The task is to find the pressure at which Rb3Na2Br5 (I4/mmm) has a density of 4.2 g/cm³, to within 0.1 g/cm³. I use PBE in VASP 6.6.1 for the runs. Calculations can be run at 0, 2, 4, 6 and 8 GPa, but not at values in between or beyond these.

I start at 0 GPa, which gives 3.1 g/cm³. So far the result has been too low. Pressure raises the density, which is why I chose 4 GPa for the next run. The result was 3.8 g/cm³. From the last two runs, a linear estimate gives roughly 6.3 GPa. I use 6 GPa, as close as the settings allow, and get 4.0 g/cm³. The straight line through the last two results crosses the target at about 8.0 GPa. At the nearest setting, 8 GPa, I get 4.2 g/cm³. This result is close enough to the target of 4.2 g/cm³, and I end the search after four runs.